This search concerns 11 crystals that contain thallium, of which one with a bulk modulus within 2.00 GPa of 15.76 GPa is to be found. Each candidate is evaluated separately in UPET with PET-MAD-S 1.6. The following values of mean nearest-neighbour distance were taken from earlier calculations on the candidates.

| candidate | mean nearest-neighbour distance (Å) |
|---|---|
| LiIn2TlC2 (P-6m2) | 2.23 |
| Sr2TlAsI2 (P-6m2) | 3.32 |
| Tl3SbTe3 (R3m) | 3.05 |
| GaIn3Tl4C6 (Pm) | 2.20 |
| La3TlC (Pm-3m) | 2.82 |
| TiTlCuN2 (P-4m2) | 2.18 |
| CsTlF2 (P4/mmm) | 2.90 |
| Tl3Br2Cl (P-6m2) | 3.29 |
| Ga2Tl2SeS3 (Pm) | 2.48 |
| Y6Tl2SiC (Fm-3m) | 2.70 |
| TlI (CsCl type) | 3.69 |

Among crystals that contain thallium, a larger mean nearest-neighbour distance has mostly been found together with a lower bulk modulus in earlier results, and the search is guided accordingly.

La3TlC was calculated first and yielded 62.52 GPa. To bring the value down, the search moved to a larger mean nearest-neighbour distance: TlI, with 3.69 Å, gave 17.71 GPa. With this result inside the tolerance, the search among the crystals was concluded after two runs.